**Dependence of the band gap of AlGaIn2O6 (P-6m2) on biaxial strain in the (0001) plane**

Using PBEsol in SIESTA 5.4.2, we search for the biaxial strain in the (0001) plane at which AlGaIn2O6 (P-6m2) has a band gap of 1.46 eV, to within 0.01 eV. Calculations are available only at -1, 0, +1 and +2 %.

Starting at -1 %, we obtain 1.70 eV. The first run sat at the edge of the available settings and exceeded the target. The search therefore moved inward to +1 %, where the result was 1.54 eV. From the last two runs, a linear estimate puts the target at about +2.0 %. The closest available setting is +2 %, which gives 1.46 eV. This value falls within the tolerance, and no further runs are needed.